The aim is to find the biaxial strain in the (0001) plane at which MgSiN2 (R3m) has a band gap of 1.74 eV, to within 0.02 eV. I use SCAN in VASP. Available settings: -1.5, 0, +1.5 and +3 %. Calculations at other settings are not possible.

The first run, at 0 %, gives 2.11 eV. The value is above the target. To find the direction, I run a second point at +3 %, which gives 1.73 eV. This meets the target within the tolerance, which ends the search after two runs.